**Finding the biaxial strain in the (001) plane that gives CoNi3 (Cmmm) the wanted in-plane stress**

For CoNi3 (Cmmm), we search for the biaxial strain in the (001) plane that gives an in-plane stress of 3.8 GPa, within 0.7 GPa. Each run uses MEAM in LAMMPS 22 Jul 2025. We pick the answer from -2, -1, +1 and +2 %, because those are the only settings we can run.

The first run, at -1 %, gives -3.8 GPa. So far the result is too low. We know that more stretching needs more tensile stress, so the next run uses +1 % and gives 3.6 GPa. That is within the tolerance, so no further runs are needed.